The hunt for a set minimum direct gap among crystals of space group Cm

The search here runs through 11 crystals of space group Cm, looking for a minimum direct gap of 1.368 eV within 0.060 eV. Each candidate is calculated in turn with PBEsol, using Quantum ESPRESSO. As a starting point, here is the mean nearest-neighbour distance of each candidate from earlier calculations.

```
candidate   mean nearest-neighbour distance (Å)
ZrTiN2O                                    2.03
AlGaAsP                                    2.38
MgZn2CdSe4                                 2.48
Al5BP6                                     2.20
Zn3CdSe4                                   2.46
Ga5InAs3P3                                 2.40
ScGaIn4N6                                  2.05
YScAl4N6                                   1.93
Ga4SbAsP2                                  2.40
MgVAsO6                                    1.74
Al2Se2S                                    2.33
```

Earlier results for crystals of space group Cm show that those with a larger mean nearest-neighbour distance mostly have a smaller minimum direct gap, which helps guide the choice.

Starting with Zn3CdSe4, the calculation gives 0.929 eV. To bring the value up, a crystal with a smaller mean nearest-neighbour distance is chosen: Al2Se2S, at 2.33 Å. It gives 1.213 eV. By a linear estimate from the last two results, the target lies near a mean nearest-neighbour distance of 2.26 Å. The closest remaining candidate is Al5BP6, at 2.20 Å, which yields 1.386 eV. This is the crystal the search was looking for, found after three runs.